We looked for the share of Br replaced by Cl that brings the formation energy of Cs2CdPbBr6 (P4/mmm) to -1.5797 eV/atom, with a tolerance of 0.0070 eV/atom, using r2SCAN in VASP. The calculations could be done at 0, 16.7, 50, 83.3 and 100 % only.

The first run, at 50 %, gives -1.6700 eV/atom.

The value is below the target, but from a single run we do not know in which direction to move. A second run at 0 % gives -1.5824 eV/atom. This meets the target of -1.5797 eV/atom within the tolerance, which ends the search.